We run VASP with PBE on Zn3GaInO6 (R3m) and change the strain along [0001] under uniaxial stress until the effective hole mass lands on 0.921 mₑ, within 0.004 mₑ. The runs are limited to -3, -1.5, 0, +1.5 and +3 %, and nothing in between.

The first run, at 0 %, gives 0.910 mₑ. We're below the target, but with a single run we can't tell which direction helps. So we run at -1.5 % and get 0.931 mₑ. Here the search runs out of settings. 0.921 mₑ sits between what -1.5 % and 0 % give, and those two are neighbours, but each falls outside the tolerance. The best we have is -1.5 % at 0.931 mₑ. A straight line between their results crosses 0.921 mₑ near -0.8 %.